## Ge (P6_3/mmc): choice of biaxial strain in the (0001) plane for a target density

Question: which biaxial strain in the (0001) plane brings the density of Ge (P6_3/mmc) to 5.37 g/cm³, within 0.03 g/cm³? Method: PBE in GPAW. No setting other than -4.5, -3, -1.5 and 0 % is open for a run.

The first run, at 0 %, gives 5.03 g/cm³. So far the result is too low. Since stretching a crystal usually lowers its density, the search moves to -1.5 %. The value there is 5.16 g/cm³.

By a straight line through the last two results, the target lies at about -3.9 %. -4.5 % is the nearest setting that can be used. It gives 5.42 g/cm³. Between -4.5 % and -1.5 % the value crosses the target. -3 % is chosen from that interval. The result there is 5.29 g/cm³. The search ends without a match. The target of 5.37 g/cm³ falls between the results for the neighbouring settings -4.5 % and -3 %. Neither result is within the tolerance. The best is -4.5 %, with 5.42 g/cm³. A straight line between them would reach the target at about -3.9 %.